For GaN (zinc blende), the biaxial strain in the (001) plane is varied until the band gap comes within 0.02 eV of 1.83 eV, with each setting calculated in the unnamed code at the r2SCAN level. Runs are restricted to the settings 0, +1, +2 and +3 %.

The first run is made at +1 % and gives 2.04 eV. Because a single run gives no indication of how the setting should be changed to lower the value, a second run is performed at +2 %. The result is 1.93 eV. The last two runs are joined by a straight line, which meets the target at roughly +2.9 %. A run at +3 %, the nearest available setting, yields 1.82 eV. This is within the tolerance around the target of 1.83 eV, and the search is ended after three runs.

The runs described in this section are collected below in the sequence in which they were made.

\begin{tabular}{lr}
\hline
strain (\%) & band gap (eV) \\
\hline
1 & 2.04 \\
2 & 1.93 \\
3 & 1.82 \\
\hline
\end{tabular}